The target was a maximum zone-centre phonon frequency without LO shift of 230.4 cm⁻¹, within 30.0 cm⁻¹, and the candidates were 11 crystals that contain scandium. I calculated them one at a time with MACE-MPA-0 in MACE. Values of volume per atom for all candidates were available from earlier calculations, as follows:

```
candidate	structure	volume per atom (Å³)
SrScGaO4	I4mm	12.661
ScVPt2	Amm2	16.550
LaScAl2O6	R32	10.518
ScTaO4	Cmc2_1	13.033
Sc2SO2	I4/mmm	14.048
Sc2ZrPbO6	I-42m	12.866
Sc6Al2O	Fm-3m	19.291
Sc12MnCoTe4	P-62m	22.002
ScCrH2	Pmmm	10.467
CaSc2ZrO6	R32	12.556
ScCuSeO	Pmm2	16.231
```

I relied on a trend seen in earlier results for crystals that contain scandium: a larger volume per atom mostly came with a lower maximum zone-centre phonon frequency without LO shift. I started with SrScGaO4, which gave 720.5 cm⁻¹. The result was above the target, so the next candidate needed a larger volume per atom. I chose Sc6Al2O (19.291 Å³), which gave 399.0 cm⁻¹. That was too high, so I took a crystal with a larger volume per atom next: Sc12MnCoTe4, with a volume per atom of 22.002 Å³. It gave 231.4 cm⁻¹. Since that was close enough to 230.4 cm⁻¹, this crystal was the one sought.